The question considered here is at which strain along [11-20] under uniaxial stress the volume per atom of Zn5SeS4 (R3m) reaches 20.710 Å³, to within 0.010 Å³. It is answered by calculations with PBE in VASP 6.6.1. Calculations can be performed only at the following settings: -2.25, -1.5, -0.75 and 0 %.

Starting at 0 %, one obtains 20.848 Å³. The value obtained so far is too high. Since stretching a crystal usually gives it more volume, the next run is made at -1.5 %, which gives 20.708 Å³. This result agrees with the target of 20.710 Å³ within the tolerance, and the search ends after two runs. Interpolated between the runs, the exact target of 20.710 Å³ lies at approximately -1.479 %.